The aim is to find the pressure at which MnZnAlCu (P4mm) has a mean nearest-neighbour distance of 2.53 Å, to within 0.01 Å. Calculations were performed with PBE using SIESTA. Calculations are available only at the following settings: 0, 4, 8 and 12 GPa.

Starting at 4 GPa, the value obtained is 2.55 Å. As pressure usually brings the atoms closer together, and the value obtained so far was too high, the search continued with 12 GPa. The result was 2.50 Å. From the last two points, a linear estimate puts the target at roughly 7.2 GPa. The nearest setting is 8 GPa, where the result is 2.53 Å. The result is close enough to 2.53 Å, so no further runs are needed. The search took three runs.

All of the runs described in this section appear in the table below, ordered as they were performed.

| pressure (GPa) | mean nearest-neighbour distance (Å) |
|---|---|
| 4 | 2.55 |
| 12 | 2.50 |
| 8 | 2.53 |